Using LDA in CP2K 2026.2, we calculate the ionisation energy of 12 films that contain indium one by one until a value of 5.218 eV, within 0.040 eV, is found. The crystal structures had been relaxed with PBE before these calculations. For each candidate, the band gap from earlier calculations is given below.

```
candidate           crystal structure                   film  band gap (eV)
Al2GaIn2As5(11-20)                R3m                  6.3 Å           0.45
AlGaInBSb4(010)                    Cm                 10.7 Å           0.61
In2CS(11-20)                      R3m                  5.8 Å           0.32
InAgS2(11-20)                    R-3m                  7.6 Å           2.42
GaInSbAs(100)                    Pmm2                 10.9 Å           0.34
Sc4InN5(001)                     I4/m                  6.8 Å           1.13
Al3Ga2InSb6(100)                   C2                 20.0 Å           0.54
AlIn2Cu3O6(010)                  C2/m                  9.6 Å           0.23
In5Sb2As2P(11-20)                 R3m                  8.9 Å           0.71
GaInTeSe(100)                      C2                 12.7 Å           0.75
InP(110)                            –  8 Å, P at the surface           1.10
Y2Sc2InN5(110)                 I4/mmm                  4.7 Å           0.32
```

The choice of candidates follows a trend from earlier results for films that contain indium: a larger band gap mostly comes with a higher ionisation energy. AlGaInBSb4(010) is calculated first and gives an ionisation energy of 4.886 eV. This is below the target, so a crystal with a larger band gap is next: GaInTeSe(100), with 0.75 eV. It gives 5.238 eV. This crystal meets the target, and no further candidates are examined.